Among 8 films that contain aluminium, we look for a minimum direct gap of 1.454 eV within 0.080 eV. Candidates are run one after another with PBEsol in VASP. Known values of the mean nearest-neighbour distance, taken from earlier calculations, are given for all candidates in the table.

| candidate | crystal structure | film | mean nearest-neighbour distance (Å) |
|---|---|---|---|
| GaAl3N4(100) | Pmn2_1 | 7.8 Å | 1.8491 |
| AlBiO3(11-20) | R3c | 10.7 Å | 1.9442 |
| AlGa4AsP4(100) | Imm2 | 5.8 Å | 2.3531 |
| Al2In3P5(11-20) | R3m | 6.1 Å | 2.4318 |
| ScAlTeC(11-20) | R3m | 11.4 Å | 2.1254 |
| Al2O3(11-20) | R-3 | 9.6 Å | 1.8156 |
| LaAlTe3(100) | I-4m2 | 4.4 Å | 2.7763 |
| Al4AsP3(010) | Cm | 5.9 Å | 2.3554 |

For films that contain aluminium, earlier results mostly pair a larger mean nearest-neighbour distance with a smaller minimum direct gap. Candidates are picked with this in mind.

We start with LaAlTe3(100), which gives 0.479 eV.

Too low. Moving to a smaller mean nearest-neighbour distance, we try Al2In3P5(11-20) (2.4318 Å) and get 0.657 eV.

With the result too low, we turn to ScAlTeC(11-20), which has a smaller mean nearest-neighbour distance (2.1254 Å). Result: 0.678 eV.

Below target, so we choose a smaller mean nearest-neighbour distance. AlBiO3(11-20) (1.9442 Å) gives 2.274 eV.

In short, no crystal was found for the target of 1.454 eV after four runs. Judging by the results and the search rule, the mean nearest-neighbour distance should lie between 1.9442 Å and 2.1254 Å, and no candidate left untried lies there. The closest so far is ScAlTeC(11-20)'s 0.678 eV.